We look for a crystal with a band gap of 1.880 eV, allowing 0.060 eV, among 9 crystals that contain phosphorus. One candidate at a time is calculated with G0W0@PBE in ABINIT 10.8.3. The crystal structures were relaxed beforehand with r2SCAN, a different method from the one used for the values here.

Each candidate's mean atomic mass is known from the start and appears in the following table.

```
candidate          mean atomic mass (u)
Y2PF3 (Cmmm)                         44
AlBPN (P3m1)                         21
AgPO3 (R3m)                          37
AlP (wurtzite)                       29
InP (zinc blende)                    73
GaAlP2 (P-4m2)                       40
AlInAsP (P3m1)                       62
AlPO4 (I-4)                          20
BP (zinc blende)                     21
```

Within crystals that contain phosphorus, the band gap has mostly been smaller where the mean atomic mass is higher, according to earlier results. This rule, limited to crystals that contain phosphorus, steers the choice of candidates.

The first calculation, for AlP, gives a band gap of 2.759 eV. The value is too high. A higher mean atomic mass should help, so AgPO3 (37 u) is next. Its result is 3.477 eV. The result for AgPO3 moved away from the target, against the rule of thumb, so the mean atomic mass is not all that counts. The search continues. Since the result lies above the target, we turn to a crystal with a higher mean atomic mass. This is Y2PF3, at 44 u, and it gives 2.540 eV. That is too high, so the next candidate has a higher mean atomic mass: AlInAsP, with 62 u. It gives 1.895 eV. This crystal is the one that was looked for, so the search ends here.